Which pressure puts the lattice parameter c of ZnCdSe2 (P3m1) at 6.735 Å, within 0.007 Å? Calculations with r2SCAN in the unnamed plane-wave code settle it. Runs are only available at 0, 2, 4 and 6 GPa.

Starting at 0 GPa: 6.884 Å. The value is too high, and since pressure usually shortens the lattice parameters, the next run uses 4 GPa. It gives 6.777 Å.

A straight line through the last two runs reaches the target at about 5.6 GPa. The nearest available setting is 6 GPa, which gives 6.735 Å. That is within the tolerance, so the search stops here.